Which of 13 crystals of two elements has an effective electron mass of 0.321 mₑ, within 0.040 mₑ? To find out, I calculated the effective electron mass of the candidates one at a time with GLLB-SC in GPAW 26.7.0. Before these calculations, the structures were relaxed with r2SCAN+D3(BJ).

Earlier calculations provide the minimum direct gap for all of the candidates, which I list here.

```
candidate         minimum direct gap (eV)
PBr2 (P-1)                            3.4
WS2 (P6_3/mmc)                        2.2
CuI (P4/nmm)                          3.1
PI3 (R-3)                             3.3
GaSe (P-6m2)                          1.8
SiP2 (Pbam)                           1.9
ZrCl4 (P2/c)                          6.0
GaSe (P6_3mc)                         1.7
H2S (P4_2nm)                          7.7
HfS2 (P6_3mc)                         3.0
MgI2 (CdI2 type)                      6.3
PF5 (P6_3/mmc)                       12.8
SnS2 (P6_3mc)                         2.7
```

The search was guided by a trend seen in earlier results for crystals of two elements, namely that a larger minimum direct gap mostly comes with a larger effective electron mass.

1. I began with GaSe (P6_3mc), whose effective electron mass came out as 0.144 mₑ.
2. This value is too low. A larger minimum direct gap was called for, so I chose SnS2, at 2.7 eV, which gave 0.431 mₑ.
3. From a linear estimate through the last two results, a minimum direct gap of about 2.3 eV would be needed. The nearest candidate left was WS2, at 2.2 eV, giving 0.562 mₑ.
4. Against the rule of thumb, WS2 took the value away from the target, which shows that the minimum direct gap is not all that counts. The search continued from there. As the value was too high, I moved to GaSe (P-6m2), whose minimum direct gap of 1.8 eV is smaller. It gave 0.144 mₑ.
5. To bring the value up, the next crystal needed a larger minimum direct gap. I took SiP2, with 1.9 eV, and the result was 0.325 mₑ.

That result identifies the crystal I was looking for, and no further candidates were examined.